At which strain along [100] under uniaxial stress does the volume per atom of HfVO4 (Cmmm) come to 11.593 Å³, within 0.007 Å³? I tried to answer this with SevenNet-0 calculations in SevenNet. Only the following settings could be computed: -0.8, 0, +0.8 and +1.6 %.

The first calculation, at +1.6 %, comes out at 11.643 Å³.

So far the value was too high. It is well established that stretching a crystal usually gives it more volume, so the next setting to try was +0.8 %, and it gave 11.596 Å³.

That result lies within the tolerance, so two runs were all it took.